Which of 12 crystals of space group R3 has a band gap of 1.65 eV, within 0.20 eV? We answer this by calculating the band gap with LDA in FLEUR, one candidate after the other. We did not relax the structures with the same method: that step was done with PBEsol.

Each candidate's mean atomic mass is known in advance. The values are:

```
candidate   mean atomic mass (u)
AlIn3O6                    46.74
Sc3GaO6                    30.06
FePt3Si4                   94.18
Na5Li3HfO6                 27.35
Li2TaNbO6                  38.37
La5LuO9                    67.57
MnCo3Sn3Pb                 99.38
NaLiTa2O6                  48.78
Al3GaO6                    24.67
ZnPbBi2O6                  78.65
AlGa2InO6                  37.72
Mg2SiGeO6                  24.53
```

Earlier results for crystals of space group R3 show that those with a higher mean atomic mass mostly have a smaller band gap. This guides which candidate to try next.

For the first candidate, Na5Li3HfO6, the calculation gives 3.07 eV.

Since the value is too high, we pick NaLiTa2O6, whose mean atomic mass is higher at 48.78 u. The calculation gives 3.28 eV.

The result for NaLiTa2O6 moved away from the target, against the rule of thumb, so the mean atomic mass is not all that counts. The search goes on. Since the value is too high, we pick ZnPbBi2O6, whose mean atomic mass is higher at 78.65 u. The calculation gives 1.71 eV.

That settles it after three runs: this crystal is the one we were looking for.